Among 8 crystals of space group P4_2/mnm, the one sought has an effective hole mass of 0.508 mₑ, allowing 0.040 mₑ. Its effective hole mass is obtained candidate by candidate with GLLB-SC in GPAW. The crystal structures had been relaxed with r2SCAN before these calculations.

Known values of the minimum direct gap from earlier calculations are collected for all candidates here.

| candidate | minimum direct gap (eV) |
|---|---|
| BeSe | 5.1 |
| CdO | 1.0 |
| Ga3Os | 1.4 |
| BeS | 5.9 |
| Ga3Ru | 1.0 |
| ZnO | 2.4 |
| BeO | 11.0 |
| MgO | 7.1 |

Earlier results for crystals of space group P4_2/mnm show that those with a larger minimum direct gap mostly have a larger effective hole mass. This guides the choice among the candidates.

The search opens with Ga3Ru, whose effective hole mass comes out as 0.275 mₑ. With the result too low, ZnO is chosen for its larger minimum direct gap of 2.4 eV. It returns 0.520 mₑ. Here the crystal that was looked for is found, and no further candidates are needed.